The task is to find, among 12 crystals that contain carbon, a crystal whose Debye temperature lies within 20.0 K of 569.4 K. Candidates are calculated one after the other with PET-MAD-S 1.6 in UPET 0.3.1. The mean atomic mass of each candidate is already known and is listed below.

| candidate | structure | mean atomic mass (u) |
|---|---|---|
| Si4CN3 | Cmmm | 20.80 |
| Zr4Hf2CN5 | C2/m | 66.99 |
| Nb2VCN2 | P3m1 | 46.13 |
| TiWCN | P3m1 | 64.43 |
| ZrTa3C2 | C2/m | 109.68 |
| HfNbCN | P3m1 | 74.35 |
| Ti2VCN2 | I4/mmm | 31.12 |
| Ti3MoC4 | I4/mmm | 35.95 |
| TiNbCN | P4/mmm | 41.70 |
| Hf2VCN2 | P3m1 | 74.66 |
| Ge3C | Cm | 57.48 |
| Si9C | R3m | 26.48 |

Since earlier results for crystals that contain carbon show that those with a higher mean atomic mass mostly have a lower Debye temperature, the mean atomic mass of each candidate offered a guide to where its Debye temperature would lie.

The first candidate is Ti3MoC4, and its Debye temperature comes out as 803.2 K. The result lies above the target. The next candidate therefore has a higher mean atomic mass: Hf2VCN2, at 74.66 u, which gives 544.2 K. A straight line through the last two results puts the target at a mean atomic mass of about 70.89 u. Of the candidates left, HfNbCN comes nearest (74.35 u), and it gives 581.1 K. With this, the search has found the crystal it was looking for after three runs.